### Which of the crystals that contain oxygen has the wanted density

Among 9 crystals that contain oxygen, we look for a density of 4.36 g/cm³ with a tolerance of 0.10 g/cm³. The density of each candidate is calculated with r2SCAN in VASP, one at a time.

Below, the candidates are listed together with their mean atomic mass, which is known beforehand.

| candidate | structure | mean atomic mass (u) |
|---|---|---|
| Y3ScO6 | R-3 | 40.77 |
| Hf2SiSnO8 | Pm | 52.65 |
| Ba2SrTi3O9 | Amm2 | 43.32 |
| SiGe2PbO8 | Cmmm | 42.38 |
| ZrHf2NbO8 | C222 | 55.76 |
| Li3ClO | Pm-3m | 14.45 |
| LaAuO2 | P6_3/mmc | 91.97 |
| Sr2HfTiO6 | Fm-3m | 49.76 |
| MgMn2O4 | I4_1/a | 28.31 |

The choice is guided by earlier results for crystals that contain oxygen. In these, the crystals with a higher mean atomic mass mostly also have a higher density. Candidate 1 is Sr2HfTiO6, with a calculated density of 6.42 g/cm³. To lower the result, we choose a lower mean atomic mass. The candidate MgMn2O4 (28.31 u) gives 4.36 g/cm³. No further crystals need to be checked, because this result is within the tolerance. This crystal is the one that was looked for.